# Finding the biaxial strain in its plane that gives NbReS4 (single layer) its target ionisation energy

At which biaxial strain in its plane does the ionisation energy of NbReS4 (single layer) hit 5.68 eV, within 0.02 eV? We find out by running HSE06@PBE calculations in GPAW 26.7.0. All structures used here come from an earlier relaxation with PBEsol. For this study, runs are limited to 0, +1.2, +2.4 and +4.8 %, with nothing in between.

Starting point: 0 %, which gives 6.01 eV.

Run one was already at the end of the range, and the value was too high. That leaves one direction to go, so the next run used +2.4 %. Result: 5.83 eV.

The straight line through the two most recent runs hits the target around +4.4 %. At +4.8 %, the nearest available setting, we get 5.69 eV.

The search ends here, since this is within the tolerance. Total: three runs.